## Finding the strain along [010] under uniaxial stress that gives Li2NbBiO6 (Amm2) a chosen density

We want to find the strain along [010] under uniaxial stress at which Li2NbBiO6 (Amm2) has a density of 4.506 g/cm³, give or take 0.007 g/cm³. The runs use PBEsol in CP2K. For this question the available settings are -3, -1.5, 0, +1.5 and +3 %. Intermediate values cannot be run.

At 0 %, the first calculation gives 4.520 g/cm³.

The result so far is too high, and stretching a crystal usually lowers its density. On that basis the search continues with +1.5 %, which returns 4.484 g/cm³.

This search finds no suitable setting. The results for 0 % and +1.5 % lie on opposite sides of 4.506 g/cm³, and neither is within the tolerance. The nearer is 0 %, at 4.520 g/cm³. If the result changes linearly between them, the target corresponds to about +0.6 %.